Finding the biaxial strain in the (10-10) plane that gives SiGe3 (R3m) a chosen volume per atom

For SiGe3 (R3m), the question is which biaxial strain in the (10-10) plane brings the volume per atom to 22.9 Å³ within 0.1 Å³. Calculations with GFN1-xTB in tblite 0.8.0 were used to find out. In practice, runs were possible at the following settings and no others: -3, -2, -1 and 0 %.

At 0 %, the first calculation gives 23.7 Å³.

It is known that stretching a crystal usually gives it more volume. As the result up to this point was too high, this pointed towards -1 %, which gave 23.4 Å³.

A linear estimate based on the last two runs gives about -2.7 %. The nearest available setting is -3 %, and there the result is 22.9 Å³.

The result is within the tolerance of the target, so the search finished after three runs.